Which of 14 crystals that contain lithium has a Young's modulus of 165 GPa, within 3 GPa? To find out, the Young's modulus is calculated with WC in SIESTA 5.4.2 for one candidate at a time.

As a starting point, earlier calculations supply the volume per atom of each candidate, summarised below.

```
candidate     structure  volume per atom (Å³)
Li2La       cubic Laves                 25.24
NaLiCu2Se2         P4mm                 17.58
LiAgSnSb2         P-4m2                 27.59
Li3Cu        Cu3Au type                 14.65
Li8SeS3           Pm-3m                 16.18
Li2NbF6           P-31m                 10.93
SrLi4N2        I4_1/amd                 14.07
Li4AsH           I4_1/a                 15.00
LiNbO3              R3c                 10.62
Li2Ag            P6/mmm                 15.67
Li2Zn            P6/mmm                 14.47
LiPd               R-3m                 13.55
LiBeAs           P4/nmm                 14.24
Li2Lu       cubic Laves                 21.61
```

Among crystals that contain lithium, a larger volume per atom mostly goes with a lower Young's modulus, as earlier results show. This tells us which candidates to try first.

The first candidate is Li2Lu. Its Young's modulus is 37 GPa. We are below the target, so a crystal with a smaller volume per atom comes next. For Li2NbF6, with 10.93 Å³, the value is 86 GPa. To raise the value, the next candidate is LiNbO3, with a smaller volume per atom, namely 10.62 Å³. Its result is 167 GPa. This value lies within the tolerance of the target, so this crystal is the one we were looking for.